## Screening crystals of space group Pmm2 that contain sulfur for a given band gap

Among 13 crystals of space group Pmm2 that contain sulfur, which one comes to a band gap of 1.928 eV, within 0.060 eV? To find out, HSE06@PBE calculations are run in GPAW, one crystal at a time. The crystal structures were relaxed beforehand with PBEsol, a different method from the one used for these values. The mean atomic mass of each candidate is already known and is listed below.

| candidate | mean atomic mass (u) |
|---|---|
| Mg6Te2SeS3 | 48.0 |
| Mg3CdSeS3 | 45.1 |
| MgCdSeS | 61.9 |
| Ca2Zn2SO3 | 36.4 |
| BeCdSeS | 58.1 |
| ZnCdSeS | 72.2 |
| SrZr2PbS6 | 67.0 |
| MgZnSeS | 50.2 |
| CaZr2PbS6 | 62.2 |
| MgZr2PbS6 | 60.6 |
| Cd4Te2SeS | 102.0 |
| Zn4TeSeS2 | 66.5 |
| MgZnHg2S4 | 77.4 |

For crystals of space group Pmm2 that contain sulfur, earlier results suggest that mean atomic mass and band gap move in opposite directions: a higher mean atomic mass usually means a smaller band gap. This is how the candidates are chosen.

Candidate 1 is MgZr2PbS6. The calculation gives 2.540 eV. That is above the target, so the next candidate has a higher mean atomic mass: MgZnHg2S4, at 77.4 u. It gives 1.609 eV. From the last two results, a straight line meets the target at a mean atomic mass of roughly 71.6 u. Among those left, ZnCdSeS is nearest with 72.2 u, and its result is 1.935 eV. So this crystal meets the target 1.928 eV, and no further candidates need to be checked.